This entry searches for the biaxial strain in the (0001) plane at which LiCoO2 (P6_3mc) has a mean nearest-neighbour distance of 1.9373 Å, within 0.0008 Å. All runs use PBEsol in VASP 6.6.1. Runs are available only at -2.25, -1.5, -0.75 and 0 %.

Run 1 at −2.25 % gives 1.9269 Å. The value is too low, and stretching a crystal usually moves its atoms apart. So −1.5 % comes next. It gives 1.9318 Å. A straight line through the two latest runs meets the target at about −0.66 %. At −0.75 %, the nearest setting, the run gives 1.9369 Å. That is close enough to 1.9373 Å. Search done after three runs.